### Which of the crystals that contain tin has the wanted effective electron mass

The task is to pick from 9 crystals that contain tin one whose effective electron mass is 0.129 mₑ, to within 0.020 mₑ. I run PBEsol calculations in CP2K 2026.2 for one candidate after another.

Earlier calculations give the minimum direct gap of each candidate, as listed below.

```json
[
  {"candidate": "HfSnPb2O6", "structure": "I4mm", "minimum direct gap (eV)": 2.6},
  {"candidate": "Ge2SnN4", "structure": "Pm", "minimum direct gap (eV)": 0.9},
  {"candidate": "Ge3Sn3N8", "structure": "R-3m", "minimum direct gap (eV)": 0.5},
  {"candidate": "SrSnPCl", "structure": "R3m", "minimum direct gap (eV)": 1.2},
  {"candidate": "SrSc2SnO6", "structure": "R32", "minimum direct gap (eV)": 1.5},
  {"candidate": "BaZr2SnO6", "structure": "Pmm2", "minimum direct gap (eV)": 2.9},
  {"candidate": "La2MgSnO6", "structure": "P4/mmm", "minimum direct gap (eV)": 2.9},
  {"candidate": "WSnO5", "structure": "Pm", "minimum direct gap (eV)": 0.9},
  {"candidate": "KLaSn2O6", "structure": "Pmm2", "minimum direct gap (eV)": 1.3}
]
```

Among crystals that contain tin, a larger minimum direct gap has mostly gone with a larger effective electron mass in earlier results, and this guides my choice. The first candidate is SrSnPCl. Its effective electron mass is 0.223 mₑ. Too high. I move to a smaller minimum direct gap and choose Ge2SnN4 (0.9 eV), which gives 0.180 mₑ. The straight line through the last two results crosses the target at a minimum direct gap of about 0.5 eV. I therefore calculate Ge3Sn3N8 (0.5 eV), which gives 0.125 mₑ. This crystal meets the requirement, and the search ends.